The aim was to find the biaxial strain in the (100) plane at which the volume per atom of AgInTe2 (I-42d) reached 34.075 Å³ within 0.020 Å³. This was determined from HSE06 calculations in VASP. The grid of settings comprised -0.5, 0, +0.5 and +1 % only.

The first run, at 0 %, gave 34.190 Å³. Because stretching a crystal usually gives it more volume, and the result up to that point was too high, −0.5 % was chosen next. It gave 34.070 Å³. The value was within the tolerance, and the search was complete after two runs. An interpolation of the results indicated that exactly 34.075 Å³ would be obtained at roughly −0.479 %.